The question addressed here is which strain along [010] under uniaxial stress yields a density of 6.299 g/cm³ for Ge3SnO8 (Immm), within 0.006 g/cm³. It is answered by PBEsol calculations in GPAW 26.7.0. Runs are possible at -0.8, 0, +0.8 and +1.6 % only, and no other settings were considered.

At 0 %, a value of 6.337 g/cm³ is obtained.

The last value was found to be too high. This points to the side of +1.6 %, because stretching a crystal usually lowers its density, and a value of 6.262 g/cm³ was obtained with that setting.

Assuming a linear dependence between the last two points, the target would be reached at about +0.81 %. At +0.8 %, the nearest setting available, 6.300 g/cm³ is obtained.

This result meets the target within the tolerance. The search was accordingly concluded, three runs having been made in all.